The aim here is to find the strain along [1-100] under uniaxial stress at which ScTaSbP (P-6m2) has a volume per atom of 19.162 Å³, to within 0.010 Å³. The runs were done with PBEsol in VASP 6.6.1. Bear in mind that we can only look at -2.4, -1.2, 0, +1.2 and +2.4 %, since those are the settings for which runs can be done here.

Starting from 0 %, the first result is 19.235 Å³.

The value so far is too high. Since stretching a crystal usually gives it more volume, the next setting to try is -1.2 %, which gives 19.160 Å³.

That meets the target within the tolerance, which ends the search after two runs.

Interpolation between the runs gives about -1.17 % as the setting for exactly 19.162 Å³.